**Adjustment of strain along [010] under uniaxial stress for a prescribed volume per atom of VPt (Pmma)**

For VPt (Pmma), the strain along [010] under uniaxial stress is to be found at which the volume per atom equals 14.040 Å³ to within 0.010 Å³. The question is answered by calculations with r2SCAN+SOC, using the unnamed plane-wave code. No settings other than -1.6, -0.8, 0, +0.8 and +1.6 % were considered in the calculations.

The first run, at 0 %, gives 13.979 Å³. The next run used +1.6 %, which gave 14.103 Å³. This setting was chosen on the side indicated by physics, since stretching a crystal usually gives it more volume and the preceding value was too low. A straight line through the last two runs reaches the target at about +0.79 %. The nearest available setting is +0.8 %, which gives 14.042 Å³. This value lies within the tolerance, so the search was concluded after three runs.